### Tuning Nb2AsP (Pc) to a target volume per atom by way of the biaxial strain in the (001) plane

Target: a volume per atom of 15.84 Å³ for Nb2AsP (Pc), within 0.05 Å³, to be reached by adjusting the biaxial strain in the (001) plane. Runs use PBEsol in GPAW. The settings open to us are limited to -3, -1.5, 0, +1.5 and +3 %.

At 0 % the result is 16.33 Å³. Next run: −3 %, chosen because the value is too high and stretching a crystal usually gives it more volume. It gives 15.87 Å³. This is within the tolerance, so the search ends.